Among 9 crystals of three elements, the aim is to find a crystal with an elastic constant C33 of 91.41 GPa, within 4.00 GPa. The calculations use PBEsol in SIESTA 5.4.2 and treat one candidate at a time.

Earlier calculations give the following mean nearest-neighbour distance for each of the candidates.

```
candidate         mean nearest-neighbour distance (Å)
LiAg3O2 (R-3m)                                  1.922
Li4BrCl3 (R-3m)                                 2.579
Al3As2P (I-4m2)                                 2.429
Al2PN (P-4m2)                                   2.068
PbSb2O6 (P-31m)                                 2.099
Y3Sc2N5 (R-3m)                                  2.340
AgHg2N (P4/mmm)                                 2.241
Al2BiAs (P-4m2)                                 2.576
CaMg2Sb2 (P-3m1)                                2.926
```

Since earlier results for crystals of three elements show that those with a larger mean nearest-neighbour distance mostly have a lower elastic constant C33, the mean nearest-neighbour distance of each candidate offered a guide to where its elastic constant C33 would lie. The first candidate is AgHg2N, and its elastic constant C33 comes out as 140.37 GPa. With the value too high, a candidate with a larger mean nearest-neighbour distance follows. Al3As2P, whose mean nearest-neighbour distance is 2.429 Å, gives 111.96 GPa. A straight line through the last two results puts the target at a mean nearest-neighbour distance of about 2.565 Å. Of the candidates left, Al2BiAs comes nearest (2.576 Å), and it gives 80.27 GPa. For reference, the mean nearest-neighbour distance sought lies in the interval from 2.429 Å to 2.576 Å, as follows from the results so far and the rule used to choose candidates. The untried candidates all lie outside this interval. The search therefore closes without a match, and the closest computed value is 80.27 GPa, for Al2BiAs.